Search for a given band gap among crystals of space group Amm2

The aim is to identify, among 13 crystals of space group Amm2, a crystal whose band gap is 1.50 eV within 0.10 eV. Calculations with HSE06 in VASP are performed on one candidate at a time. The volumes per atom of the candidates are known from previous calculations and are given below.

| candidate | volume per atom (Å³) |
|---|---|
| AlGa2InAs4 | 24.127 |
| ZnIn2SnP4 | 24.213 |
| ZnCd3Te3S | 31.107 |
| B8SbAsP6 | 12.452 |
| ZnCd3Se3S | 26.586 |
| ZnCd3TeSe2S | 28.046 |
| Li8SnPbO8 | 10.670 |
| NbTlF8 | 13.966 |
| Ca8Bi3AsO2 | 25.835 |
| Ca8Bi3PO2 | 25.581 |
| Al3InO4 | 13.972 |
| CdCu2SnSe2S2 | 23.099 |
| Mg3ZnTeSe2S | 26.182 |

In crystals of space group Amm2, a larger volume per atom has usually been associated with a smaller band gap. This observation, limited to crystals of space group Amm2, guides the order in which candidates are examined.

Starting with Ca8Bi3AsO2, the calculated band gap amounts to 1.65 eV. Because this value is above the target, the next calculation concerns ZnCd3Se3S, whose volume per atom is larger, at 26.586 Å³. It returns 1.54 eV. Accordingly, this is the crystal sought, and no further candidates need to be examined.